### Search among crystals that contain silicon for a given minimum direct gap

Goal: find which of 17 crystals that contain silicon has a minimum direct gap of 3.531 eV, within 0.200 eV. The minimum direct gap is calculated for one candidate at a time with r2SCAN in VASP. From earlier calculations, formation energy for each candidate is as follows.

<table>
<tr><th>candidate</th><th>structure</th><th>formation energy (eV/atom)</th></tr>
<tr><td>Mg3ZnSi2Ge2O12</td><td>P1</td><td>-2.58</td></tr>
<tr><td>Ca2SiO4</td><td>P6_3mc</td><td>-3.12</td></tr>
<tr><td>Si3SnO8</td><td>Immm</td><td>-2.53</td></tr>
<tr><td>TiCd2SiO6</td><td>Fm-3m</td><td>-2.29</td></tr>
<tr><td>KAgSiF6</td><td>F-43m</td><td>-2.90</td></tr>
<tr><td>SiC2</td><td>Imm2</td><td>0.13</td></tr>
<tr><td>CdSiP2</td><td>P-4m2</td><td>-0.18</td></tr>
<tr><td>Na2SrSiS4</td><td>I-42m</td><td>-1.50</td></tr>
<tr><td>Si4Ge5Sn</td><td>I-4</td><td>0.03</td></tr>
<tr><td>Si14GeSn</td><td>P-4m2</td><td>0.05</td></tr>
<tr><td>Si5Ge6Sn</td><td>P-4m2</td><td>0.05</td></tr>
<tr><td>SiGeO4</td><td>P312</td><td>-2.38</td></tr>
<tr><td>Si7SnC8</td><td>Cm</td><td>-0.16</td></tr>
<tr><td>Si2SnO6</td><td>C222</td><td>-2.49</td></tr>
<tr><td>Si3Ge5Sn2</td><td>Imm2</td><td>0.05</td></tr>
<tr><td>Si11C</td><td>C2</td><td>0.08</td></tr>
<tr><td>ZnSiO3</td><td>R32</td><td>-2.29</td></tr>
</table>

The choice follows earlier results for crystals that contain silicon: those with a higher formation energy mostly have a smaller minimum direct gap.

A first calculation for Si3SnO8 gives 4.525 eV. The value lies above the target. A higher formation energy is called for, and Na2SrSiS4, at -1.50 eV/atom, gives 3.564 eV. Found after two runs: this crystal is within the tolerance of the target value.